For NiCl2 (R-3m), we look for the biaxial strain in the (0001) plane that gives a maximum zone-centre phonon frequency without LO shift of 280.3 cm⁻¹ (within 0.9 cm⁻¹). Calculations with PET-OMat-S+D3(BJ) in UPET will tell us. Runs are possible at -3, -2, -1 and 0 %, and at no other setting.

Run one, at -2 %, gives 274.0 cm⁻¹. We are too low, and one point says nothing about the slope. Next we run at -1 %, and get 268.1 cm⁻¹. From a straight line through the last two results, we expect the target near -3.1 %. The nearest setting on offer is -3 %. There we get 279.7 cm⁻¹. This is within the tolerance, and the search ends. In total we made three runs.